**Locating a target net spin moment per atom among crystals of space group Pmmm that contain platinum**

Among 10 crystals of space group Pmmm that contain platinum, the one with a net spin moment per atom of 0.80 μB, within 0.03 μB, was sought. The net spin moment per atom was calculated for one candidate at a time at the LDA level with GPAW 26.7.0. The atomic positions and cell parameters had been optimized with PBEsol before these calculations were performed. Below, the density of states near the Fermi level known from earlier calculations is tabulated for each of the candidates.

```
candidate,DOS within 0.2 eV of the Fermi level (states/eV per atom)
AlFePtRh,1.001
Fe2NiPt,0.707
FeNi2Pt,1.134
FeCoPdPt,0.803
FeCo2Pt,1.127
CoNi2Pt,1.255
FePd2Pt,1.011
Co2PdPt,1.196
Fe2PdPt,0.662
CoPdPtRu,1.593
```

Candidates were selected with the help of earlier results for crystals of space group Pmmm that contain platinum, which show that a higher density of states near the Fermi level mostly coincides with a smaller net spin moment per atom.

The search was started with FeCoPdPt, giving 1.35 μB. As the value was too high, Co2PdPt was taken next because of its higher density of states near the Fermi level of 1.196 states/eV per atom. A value of 1.08 μB was obtained. The value being above the target, the next candidate was CoNi2Pt, which has a higher density of states near the Fermi level (1.255 states/eV per atom). It gave 0.80 μB. This crystal matches the target of 0.80 μB within the tolerance and was accordingly taken as the result of the search.